# Matching a target density within crystals of three elements

The question here is which of 10 crystals of three elements has a density of 5.07 g/cm³, within 0.20 g/cm³. We calculate the density for one candidate at a time with PBEsol in VASP. Known mean atomic mass of the candidates:

\begin{tabular}{lr}
\hline
candidate & mean atomic mass (u) \\
\hline
CdSiP2 (I-42d) & 51 \\
Hf2PbSb4 (I4/mmm) & 150 \\
Ti3AlC2 (P6\_3/mmc) & 32 \\
LaAgS2 (P4/mmm) & 78 \\
H4NF (I4/mmm) & 6 \\
SrTiO3 (I4/mcm) & 37 \\
GaSbAs2 (P-4m2) & 85 \\
BPO4 (I-4) & 18 \\
BaFeO3 (cubic perovskite) & 48 \\
Al7InAs8 (F-43m) & 56 \\
\hline
\end{tabular}

Among crystals of three elements, a higher mean atomic mass has mostly gone together with a higher density in earlier results, which helps guide the choice here.

Starting with H4NF, we get 2.19 g/cm³. That is too low, so we pick a crystal with a higher mean atomic mass next: Al7InAs8, whose mean atomic mass is 56 u. It gives 3.98 g/cm³. A linear estimate based on the last two results lands at a mean atomic mass of about 86 u. The nearest remaining candidate, GaSbAs2 (85 u), gives 5.18 g/cm³. This is close enough to the target of 5.07 g/cm³, so the search ends with this crystal after three runs.